The task: find, among 9 crystals of space group P-6m2, a crystal whose mean nearest-neighbour distance is 2.233 Å within 0.030 Å. We run PBE in GPAW 26.7.0, one candidate at a time. Listed below is the known mean atomic mass for each of the candidates.

| candidate | mean atomic mass (u) |
|---|---|
| TiWSi2 | 71.97 |
| Zr4AlCdC2 | 66.04 |
| BaSrZr2S6 | 59.98 |
| Ta4AlInC2 | 111.20 |
| Al2CuAgO4 | 36.17 |
| Al2Ga2Cu7 | 58.02 |
| HfAlW | 129.77 |
| Co3Ir | 92.25 |
| MnBC | 25.92 |

The choice follows a trend seen for crystals of space group P-6m2. Earlier results show that a higher mean atomic mass mostly comes with a larger mean nearest-neighbour distance.

1. The first calculation, for MnBC, gives a mean nearest-neighbour distance of 1.885 Å.
2. Since that is too low, we choose Zr4AlCdC2, with a higher mean atomic mass of 66.04 u, and obtain 2.502 Å.
3. A linear estimate through the last two points suggests a mean atomic mass near 48.55 u. Al2Ga2Cu7, with 58.02 u, is the nearest candidate left, and it gives 2.445 Å.
4. The linear estimate from the last two results is a mean atomic mass of about 28.19 u. Of those left, Al2CuAgO4 is nearest at 36.17 u: 1.944 Å.

Look at the interval first. The rule and the results put the wanted mean atomic mass between 36.17 u and 58.02 u. Then look at what is still untried: none of it lands in that interval. That leaves Al2Ga2Cu7 as the closest result, at 2.445 Å, after four runs.